### Pd8SiGe3 (Pmm2): finding the pressure that gives a chosen lattice parameter a

At what pressure does the lattice parameter a of Pd8SiGe3 (Pmm2) reach 4.374 Å, within 0.008 Å? Calculations with r2SCAN in VASP answer this question. Calculations can be run only at the settings 0, 4, 8 and 16 GPa.

The first run, at 8 GPa, gives 4.286 Å. The value so far is too low. It is known that pressure usually shortens the lattice parameters. The next setting is therefore 0 GPa, on the side this points to. It gives 4.372 Å. With this result the target is met within the tolerance. In total the search took two runs.